Finding the biaxial strain in the (0001) plane that gives Zn2Cd4Se5S (P3m1) the wanted density

At which biaxial strain in the (0001) plane does the density of Zn2Cd4Se5S (P3m1) reach 5.414 g/cm³, within 0.005 g/cm³? We answer this with calculations using r2SCAN in VASP. One practical point before we go on: calculations can be done only at -1.5, -1, -0.5 and 0 %.

Our first run is at 0 %. It gives 5.315 g/cm³.

Our result is too low, so we need to move the setting. We know that stretching a crystal usually lowers its density. That points us to -0.5 %, which gives 5.349 g/cm³.

If we draw a straight line through the last two results, it hits the target at about -1.46 %. We run the nearest available setting, -1.5 %, and get 5.416 g/cm³.

Good, that lies within the tolerance of the target value. The search ends here.